This section searches 10 crystals that contain phosphorus for a maximum zone-centre phonon frequency without LO shift of 377 cm⁻¹ within 20 cm⁻¹, calculating one candidate at a time with r2SCAN in VASP. From earlier calculations, the bulk modulus of the candidates is as follows.

\begin{tabular}{lrr}
\hline
candidate & structure & bulk modulus (GPa) \\
\hline
ScP & rock salt & 102 \\
Al3AsPN & P3m1 & 100 \\
B4P3N & P-43m & 196 \\
B2AsP & P-4m2 & 156 \\
CaCd2P2 & P-3m1 & 61 \\
Mg3AsP & Pmm2 & 54 \\
MoP & Pnma & 202 \\
Al3As2P & I-4m2 & 81 \\
AlB3P4 & Amm2 & 134 \\
BeSnP2 & I-42d & 79 \\
\hline
\end{tabular}

For crystals that contain phosphorus, previous calculations indicate that the maximum zone-centre phonon frequency without LO shift is mostly higher where the bulk modulus is higher. The candidates are selected on this basis. The first calculation, for B4P3N, yields a maximum zone-centre phonon frequency without LO shift of 887 cm⁻¹. This is too high, so a crystal with a lower bulk modulus is taken next: BeSnP2, with a bulk modulus of 79 GPa. It gives 566 cm⁻¹. The result exceeds the target. The next candidate is therefore Mg3AsP, whose bulk modulus is lower at 54 GPa. Its result is 377 cm⁻¹. Since this crystal matches the target of 377 cm⁻¹, the search concludes with it.